### Finding the right pressure for a chosen mean nearest-neighbour distance in MnBi (NiAs type)

At which pressure does the mean nearest-neighbour distance of MnBi (NiAs type) reach 2.76 Å, within 0.01 Å? Calculations with revTPSS in VASP 6.6.1 can answer this. Runs were possible at a fixed set of settings only. These were 0, 1.5, 3, 4.5 and 6 GPa.

A first calculation at 0 GPa gives 2.83 Å. The current value is too high. Here the physics helps, since pressure usually brings the atoms closer together. The next setting is therefore 1.5 GPa. It gives 2.81 Å. The value moved toward the target but stopped short. The next run, at 4.5 GPa, gives 2.78 Å. Fitting a straight line to the last two runs gives about 6.5 GPa. So the next run is at 6 GPa. It gives 2.76 Å. The target is reached, and the search ends after four runs.